Which biaxial strain in the (001) plane gives GeC3O8 (C2) a minimum direct gap of 7.018 eV, within 0.004 eV? Runs with GLLB-SC in GPAW 26.7.0 settle this. Structural relaxation had been carried out beforehand with r2SCAN. Restrict the search to 0, +1.5, +3 and +4.5 %, since these are the only settings at which runs can be carried out.

Run 1 at 0 %: 7.104 eV. The first run, at the outermost setting, gave a value that is too high. With that, the search can only move in one direction. Next comes +3 %, with a result of 7.078 eV. The last step went the right way but not far enough, so we go on to +4.5 %. It gives 7.016 eV. That lies within the tolerance, and the search is complete after three runs. Exactly 7.018 eV corresponds, by interpolation, to about +4.45 %.